Which of 9 crystals of space group R3 that contain nitrogen has a minimum direct gap of 2.75 eV, within 0.07 eV? We answer this one candidate at a time. Each calculation uses PBEsol in VASP. The table gives the mean nearest-neighbour distance for each candidate. These values come from earlier calculations.

| candidate | mean nearest-neighbour distance (Å) |
|---|---|
| AlGa5N6 | 1.923 |
| SrHfC3N6 | 1.436 |
| Al2Ga3InN6 | 1.930 |
| CsCdN3O6 | 1.532 |
| Ga5InN6 | 1.961 |
| Sc3Al2GaN6 | 1.948 |
| Y2Sc3GaN6 | 2.081 |
| Al5GaN6 | 1.895 |
| Al5InN6 | 1.912 |

The choice rests on earlier results for crystals of space group R3 that contain nitrogen. There, a larger mean nearest-neighbour distance mostly comes with a smaller minimum direct gap. First candidate: Al5InN6, with a minimum direct gap of 2.90 eV. Too high. The next candidate needs a larger mean nearest-neighbour distance. We take Sc3Al2GaN6, at 1.948 Å. The result is 2.84 eV. The result lies above the target. So we move to a larger mean nearest-neighbour distance. Ga5InN6, with 1.961 Å, gives 1.36 eV. The search ends without a match. The results so far and the search rule place the wanted crystal at a mean nearest-neighbour distance between 1.948 Å and 1.961 Å. None of the untried candidates lies in that range. The closest result is that of Sc3Al2GaN6, at 2.84 eV.